At which biaxial strain in the (0001) plane does the maximum zone-centre phonon frequency without LO shift of SiGe (wurtzite) come to 440.8 cm⁻¹, within 0.9 cm⁻¹? Calculations with Tersoff in LAMMPS 22 Jul 2025 answer this. The available settings are limited to 0, +1.2, +2.4 and +3.6 %, and no runs are possible between or beyond them.

We start at 0 %, which gives 446.5 cm⁻¹. The starting setting sat at the edge of what is available, and the value it produced is too high. That leaves only settings on one side. Running +2.4 % next gives 435.4 cm⁻¹. The straight line through the last two points crosses the target at about +1.2 %. Running at +1.2 %, the closest available setting, gives 441.3 cm⁻¹. With 441.3 cm⁻¹ at +1.2 %, the target of 440.8 cm⁻¹ is met after three runs.